Finding the pressure that gives TiAl (P4/mmm) a chosen lattice parameter c

The question is which pressure brings the lattice parameter c of TiAl (P4/mmm) to 4.00 Å, within 0.01 Å. Calculations with PBE in VASP 6.6.1 answer it. The available settings are 0, 1.5, 3 and 6 GPa. No others can be run.

First setting: 3 GPa. Result: 4.03 Å. The value so far is too high. It is known that pressure usually shortens the lattice parameters. This points to 6 GPa. The run there gave 4.00 Å. The target is met at 6 GPa, with 4.00 Å. In total, two runs were needed.